Among 9 crystals that contain gallium, one with a Debye temperature of 637 K, within 20 K, is sought. Candidates are calculated one at a time with PBEsol in Quantum ESPRESSO. Each candidate's mean atomic mass is known beforehand and listed below.

| candidate | mean atomic mass (u) |
|---|---|
| GaAlP2 (P3m1) | 40 |
| AlGaSbAs (R3m) | 73 |
| AlGaBiP (Pmm2) | 84 |
| Ga2AsP (P-4m2) | 61 |
| AlGa2Cu3O6 (C2/m) | 38 |
| Sc2GaN3 (P-3m1) | 34 |
| AlGaB2N4 (Amm2) | 22 |
| LiGaO2 (R-3m) | 27 |
| YGa2 (P6/mmm) | 76 |

Among crystals that contain gallium, those with a higher mean atomic mass have mostly had a lower Debye temperature in earlier results, and the choice of candidates follows this. First candidate: Ga2AsP, giving 377 K. Too low. Next is AlGa2Cu3O6, whose mean atomic mass is lower at 38 u, giving 517 K. Since the value is too low, the search moves to a lower mean atomic mass: LiGaO2 (27 u), giving 641 K. With the result inside the tolerance of the target, this crystal is the one sought. The search took three runs.